Determination of the pressure at which BaBr2 (Pnma) attains a specified band gap

Calculations with PBEsol in Quantum ESPRESSO are used to establish the pressure that gives BaBr2 (Pnma) a band gap of 3.714 eV, to within 0.020 eV. Calculations are available only at the settings 0, 2, 4 and 8 GPa.

The search is begun at 2 GPa, where 3.936 eV is found.
Too high a value is obtained, and with one run alone the direction cannot be judged. A second run at 0 GPa gives 4.109 eV.
On a straight line through the last two results the target lies near 4.6 GPa. This is approximated by 4 GPa, which gives 3.824 eV.
The result moved toward the target without reaching it. Continuing to 8 GPa gives 3.721 eV.
The result agrees with the target, 3.714 eV, to within the tolerance. The search is therefore stopped.